Searching crystals that contain oxygen for a given band gap

Which of 9 crystals that contain oxygen has a band gap of 0.86 eV, within 0.06 eV? This is answered by calculating the band gap of one candidate at a time, with PBEsol+SOC in GPAW 26.7.0. Before these calculations, all structures were relaxed with a different method, r2SCAN. The following table shows the mean atomic mass of all candidates, known in advance.

| candidate | mean atomic mass (u) |
|---|---|
| RuO2 (rutile) | 44 |
| LiNbO3 (cubic perovskite) | 30 |
| K3BrO (Pm-3m) | 43 |
| GaAuO2 (P6_3/mmc) | 75 |
| K3AuO (Pm-3m) | 66 |
| KAs4ClO6 (P6/mmm) | 39 |
| SrCuO2 (P4/mmm) | 46 |
| K3IO (Pm-3m) | 52 |
| NaGaO2 (P6_3/mmc) | 31 |

Within crystals that contain oxygen, previous results show an opposite trend between the two properties: as the mean atomic mass increases, the band gap mostly decreases. The next candidate is chosen with this in mind.

RuO2 is calculated first, with a result of 0.00 eV. To bring the result up, the search picks a crystal with a lower mean atomic mass: NaGaO2 (31 u). It gives 1.29 eV. By a linear estimate from the last two results, the target corresponds to a mean atomic mass near 35 u. The closest remaining candidate is KAs4ClO6 (39 u), which yields 3.21 eV. Against the rule of thumb, the result moved away from the target with KAs4ClO6. The mean atomic mass does not account for everything, so the search goes on. To bring the result down, the search picks a crystal with a higher mean atomic mass: K3BrO (43 u). It gives 0.90 eV. With this result the search is complete. It took four runs in total.